Which share of Mg replaced by Cd brings Mg2ZnO3 (P-3m1) to the wanted volume per atom

I searched for the share of Mg replaced by Cd at which the volume per atom of Mg2ZnO3 (P-3m1) is 10.08 Å³, give or take 0.10 Å³, using PBEsol in Quantum ESPRESSO. Keep in mind that the calculations can only be done at 0, 25, 50, 75 and 100 %.

The run at 0 % came first, with 9.47 Å³. Because the starting run was at the edge of the settings and fell short, the candidates narrowed to one side. Running 50 % gave 10.67 Å³. A straight line through the last two runs reaches the target at about 25 %. The nearest setting available is 25 %, which gave 10.06 Å³. This lands close enough to the target of 10.08 Å³, and the search ended after three runs.